The question here is which of 14 crystals of space group P1 has a formation energy of −3.5510 eV/atom, within 0.0800 eV/atom. The formation energy is calculated with PBEsol in VASP 6.6.1, for one candidate at a time. The volume per atom of each candidate is already known from earlier calculations and is listed in the following table.

```
candidate       volume per atom (Å³)
AlGa2InSb3P                     27.9
MgZn3Si2Ge2O12                  11.3
AlGa3InBP6                      19.2
Al10GaInP6N6                    15.2
ZrHf2TiO8                       11.0
Rb2Au2ICl5                      30.3
LiAg3C2O6                       11.9
Ti2SiGeN4O2                     14.7
Y2Al3GaN6                       12.5
TaNbN                           13.1
GaIn5As2P4                      25.3
InCuSeS                         22.4
Al2Ga4As5P                      22.3
Al2TeSe2                        26.9
```

For crystals of space group P1, earlier results suggest a simple guide: a larger volume per atom usually comes with a higher formation energy. The choice of candidates follows this rule.

The search starts with LiAg3C2O6, and the result is −1.0532 eV/atom. As the last result is too high, we move to ZrHf2TiO8, whose volume per atom is smaller at 11.0 Å³, and obtain −3.5066 eV/atom. This meets the target −3.5510 eV/atom within the tolerance, and the search among the crystals concludes after two runs.